Locating a target effective electron mass within crystals of space group I-4

Target: effective electron mass of 1.2 mₑ, tolerance 0.1 mₑ. Candidates: 10 crystals of space group I-4. Method: LDA. Program: SIESTA 5.4.2. Calculations are made one candidate at a time. The crystal structures were relaxed beforehand with PBEsol.

For each candidate, the band gap from earlier calculations is as follows.

| candidate | band gap (eV) |
|---|---|
| ZnAl2Te4 | 1.6 |
| Li3TlH8N4 | 1.6 |
| Hf2SiGeO8 | 4.4 |
| Si5CN8 | 2.1 |
| Li3AgH8N4 | 1.8 |
| In2CdS4 | 1.5 |
| Al2CdS4 | 2.8 |
| Al2CdTe4 | 1.7 |
| NaLiAsPN4 | 3.9 |
| Ga2CdSe4 | 1.3 |

Among crystals of space group I-4, a larger band gap has mostly gone with a larger effective electron mass in earlier results. The next candidate is chosen on this basis.

1. The search begins with Si5CN8, which gives 0.5 mₑ.
2. The value is too low. NaLiAsPN4, with its larger band gap of 3.9 eV, is calculated next and yields 0.6 mₑ.
3. To raise the result, Hf2SiGeO8 is chosen, whose band gap is larger (4.4 eV). Its value is 1.2 mₑ.

The value lies within the tolerance around the target of 1.2 mₑ, so this crystal is the one sought.